Which of the crystals of space group Fm-3m has the volume per atom we need

My goal was to find, among 12 crystals of space group Fm-3m, one whose volume per atom comes to 15.099 Å³ within 1.000 Å³. I ran PET-OMat-S calculations in UPET 0.3.1 for one candidate at a time. These are the candidates, each with its known mean atomic mass:

```json
[
  {"candidate": "La2TiNiO6", "mean atomic mass (u)": 48.04},
  {"candidate": "SrRu2SnO6", "mean atomic mass (u)": 50.45},
  {"candidate": "YSn3", "mean atomic mass (u)": 111.26},
  {"candidate": "GaPb3", "mean atomic mass (u)": 172.83},
  {"candidate": "CrMoS6", "mean atomic mass (u)": 42.54},
  {"candidate": "CrMoSe6", "mean atomic mass (u)": 77.72},
  {"candidate": "Cs2KScI6", "mean atomic mass (u)": 111.13},
  {"candidate": "Ba2ZrHfO6", "mean atomic mass (u)": 64.04},
  {"candidate": "Ba2ZrSnO6", "mean atomic mass (u)": 58.06},
  {"candidate": "SnPb3", "mean atomic mass (u)": 185.08},
  {"candidate": "K2MgZnH6", "mean atomic mass (u)": 17.39},
  {"candidate": "CrMoTe6", "mean atomic mass (u)": 114.19}
]
```

For crystals of space group Fm-3m, previous results suggest that a higher mean atomic mass tends to mean a larger volume per atom, and I picked candidates accordingly.

The first crystal I calculated was La2TiNiO6, which gave 12.131 Å³. Too low. Next I took Ba2ZrHfO6, whose mean atomic mass is higher (64.04 u), and got 15.008 Å³. So this is the crystal I was looking for, and I stopped after two runs.